### Finding a crystal with a given volume per atom among crystals that contain iron

Among 15 crystals that contain iron, which one has a volume per atom of 18.4 Å³, within 0.2 Å³? To answer this, we calculate the volume per atom with PET-OMat-S in UPET 0.3.1, one candidate after another. The mean atomic mass requires no new calculation. The table shows it for every candidate.

```
candidate   structure  mean atomic mass (u)
InFeCuMo         P4mm                    83
FeNi3          I4/mmm                    58
Fe2CoPt         P-6m2                    91
Fe2CoNi           R3m                    57
FeNi6Pt         Fm-3m                    75
KTi2FeO6       P4/mmm                    29
MgFeF4           Cmmm                    26
FeNiPdRh         Pmmm                    81
Zr2FeCu3         R-3m                    71
Fe3RuC4            R3                    40
FeCo3Ni4B4       Amm2                    43
FePdB2           Amm2                    46
FeCo6Pt          Cmcm                    76
Mn2Fe3Co7        Fmmm                    57
In5Fe6Pb         Immm                    93
```

For crystals that contain iron, earlier results indicate that the mean atomic mass and the volume per atom tend to rise together. This informs which candidate to try.

The starting candidate is FeNiPdRh. The value obtained is 13.2 Å³.

The value is too low. A higher mean atomic mass is called for, so In5Fe6Pb comes next (93 u). The result is 18.5 Å³.

This crystal meets the requirement, and the search ends.